Among 11 crystals that contain zirconium, the aim was to find one with a mean nearest-neighbour distance of 2.62 Å, within 0.03 Å. Each candidate was calculated separately with PBE in VASP. Before the search began, the mean atomic mass of each candidate was known. It is given below.

```
candidate          mean atomic mass (u)
ZrHf2Ti3H6 (Pm)                   49.82
ZrHfMo4 (F-43m)                  108.92
Sr2ZrTiO6 (Pmm2)                  41.03
ZrHfCO (P4/mmm)                   74.43
ZrTiGe2O6 (Fm-3m)                 38.03
ZrTaNbSe6 (P3m1)                  93.21
Zr3TiN4 (I4/mmm)                  47.20
SrSc2ZrO6 (R32)                   36.48
ZrSiGe2O8 (C2)                    32.71
Zr2VZn3 (R-3m)                    71.59
ZrBe12 (I4/mmm)                   15.34
```

Since earlier results for crystals that contain zirconium mostly paired a higher mean atomic mass with a larger mean nearest-neighbour distance, this was used to decide which candidate to try.

The first candidate was Sr2ZrTiO6, with a calculated mean nearest-neighbour distance of 2.13 Å. Because the result was too low, the search turned to a higher mean atomic mass. ZrHfCO, with a mean atomic mass of 74.43 u, gave 2.30 Å. To bring the value up, a candidate with a higher mean atomic mass was needed. The choice was ZrHfMo4, at 108.92 u, and its result was 2.84 Å. A straight line through the last two results put the target at a mean atomic mass of about 94.87 u. Of the remaining candidates, ZrTaNbSe6 came closest, with 93.21 u, and it gave 2.68 Å. After four runs, the search ended without a match. Based on the results so far and the rule that guided the search, the wanted crystal should have had a mean atomic mass between 74.43 u and 93.21 u, but none of the untried candidates fell in that range. The closest result was that of ZrTaNbSe6, at 2.68 Å.